Task: among 9 crystals of space group I4/mmm, find one with a Debye temperature of 412.02 K, within 10.00 K. Each candidate is calculated in turn with PBE in GPAW 26.7.0. We already have the volume per atom of each candidate from earlier calculations. They are listed below.

| candidate | volume per atom (Å³) |
|---|---|
| Ni | 10.8 |
| Zr3TiH8 | 8.7 |
| TaAl3 | 16.0 |
| Ga3SbS4 | 20.3 |
| Na2Li4CdCl8 | 21.0 |
| CsRb3H2Br2 | 39.6 |
| TaMo2 | 16.5 |
| K2MgI4 | 43.5 |
| BaO2 | 17.2 |

For crystals of space group I4/mmm, those with a larger volume per atom mostly have a lower Debye temperature. This guides the choice.

1. The first candidate is TaAl3. Its Debye temperature comes out as 508.61 K.
2. That is too high. So a crystal with a larger volume per atom is next: Na2Li4CdCl8, with 21.0 Å³. It gives 267.62 K.
3. A straight line through the last two results puts the target at a volume per atom of about 18.0 Å³. Of those left, BaO2 comes nearest, with 17.2 Å³. It gives 325.36 K.
4. The value is too low. A smaller volume per atom should help, so we try TaMo2 (16.5 Å³). It gives 387.29 K.

Step back over the results. The rule and the values so far bound the volume per atom from 16.0 Å³ to 16.5 Å³. No untried candidate fits inside these bounds. Best value reached: 387.29 K, for TaMo2. Runs made in total: four runs.